We want to find, among 12 crystals of three elements, a crystal with a formation energy of -0.975 eV/atom, allowing 0.100 eV/atom either way. The formation energy is calculated for one candidate after another with PBEsol in ABINIT 10.8.3.

Here is the mean nearest-neighbour distance for each candidate, as found in earlier calculations.

```json
[
  {"candidate": "Pb2TeSe", "structure": "P3m1", "mean nearest-neighbour distance (Å)": 3.0054},
  {"candidate": "YAlO3", "structure": "R-3", "mean nearest-neighbour distance (Å)": 1.9653},
  {"candidate": "GaInN2", "structure": "P3m1", "mean nearest-neighbour distance (Å)": 1.9945},
  {"candidate": "AlBP2", "structure": "R3m", "mean nearest-neighbour distance (Å)": 2.0760},
  {"candidate": "TaMoN2", "structure": "P-6m2", "mean nearest-neighbour distance (Å)": 2.1917},
  {"candidate": "AlCo2Ru", "structure": "Heusler", "mean nearest-neighbour distance (Å)": 2.5031},
  {"candidate": "Si2GeSn", "structure": "P3m1", "mean nearest-neighbour distance (Å)": 2.4498},
  {"candidate": "ZrSiO4", "structure": "R-3m", "mean nearest-neighbour distance (Å)": 1.9475},
  {"candidate": "TaInO4", "structure": "Cmcm", "mean nearest-neighbour distance (Å)": 1.8850},
  {"candidate": "NaAlO2", "structure": "P4_12_12", "mean nearest-neighbour distance (Å)": 1.8944},
  {"candidate": "AlCuAg", "structure": "half-Heusler", "mean nearest-neighbour distance (Å)": 2.5244},
  {"candidate": "Si3GeO8", "structure": "Pmmm", "mean nearest-neighbour distance (Å)": 1.7830}
]
```

Among crystals of three elements, earlier results show that the formation energy is mostly higher when the mean nearest-neighbour distance is larger. This guides our choice of candidate.

First up is NaAlO2, for which we obtain -2.600 eV/atom. To bring the value up toward the target, we try AlCo2Ru, with a larger mean nearest-neighbour distance of 2.5031 Å. The result is -0.123 eV/atom. From a linear estimate through the last two points, the target lay near a mean nearest-neighbour distance of 2.2937 Å. The nearest candidate left was TaMoN2, with 2.1917 Å. Its result was -0.911 eV/atom. We are now close enough to the target of -0.975 eV/atom, and this crystal is the one we wanted.